Solving for biaxial strain in the (001) plane at a prescribed volume per atom of Nb4N3 (I4/mmm)

For Nb4N3 (I4/mmm), which biaxial strain in the (001) plane gives a volume per atom of 12.52 Å³ within 0.02 Å³? Calculations with SevenNet-0 in SevenNet 0.13.0 decide. Runs can be made only at 0, +1, +2 and +3 %.

At 0 %, the first run gives 12.21 Å³.

The value so far is too low. Since stretching a crystal usually gives it more volume, the next setting is +2 %, on the side this indicates. It gives 12.53 Å³.

The result lies within the tolerance around the target 12.52 Å³. The search stops after two runs.